## Pressure that gives CaSnCl4 (P4/nmm) the wanted band gap

For CaSnCl4 (P4/nmm), the band gap depends on the pressure. This search finds the pressure that gives a band gap of 2.46 eV, within 0.01 eV. The calculations are done with LDA in GPAW. The structures used here come from a prior relaxation with rev-vdW-DF2. Calculations are restricted to the settings 0, 1, 2, 3 and 4 GPa.

A first calculation is made at 0 GPa. It returns 2.68 eV.

With 2 GPa, the second run gives 2.55 eV. It is chosen because the first run, made at the end of the range, gave a value that is too high. Only one side of the range was left to search.

A linear estimate from the last two runs puts the target near 3.4 GPa. The closest setting that can be used is 3 GPa. It gives 2.50 eV.

The last two results define a straight line. This line meets the target at about 3.8 GPa. The next run uses the nearest setting, 4 GPa, and gives 2.46 eV.

The target of 2.46 eV is reached within the tolerance. The search stops after four runs.